The question here: at what pressure does the shortest interatomic distance of Pd (fcc) reach 2.573 Å, within 0.010 Å? We answer it with PBE calculations in the unnamed code. In this set of calculations, runs are possible at -2, -1, 0, 3, 7, 30, 50, 75 and 100 GPa and nowhere in between.

We start at 0 GPa and get 2.788 Å. We are too high at the moment. Recall that pressure usually brings the atoms closer together. Following that, we try 7 GPa next, which gives 2.753 Å. A straight line through the last two runs reaches the target at about 43.0 GPa. The nearest available setting is 50 GPa, and it gives 2.624 Å. Drawing a straight line through the last two results, we expect the target at about 67.0 GPa. At 75 GPa, the nearest setting we can use, the result is 2.577 Å. That is within the tolerance, so the search ends here after four runs.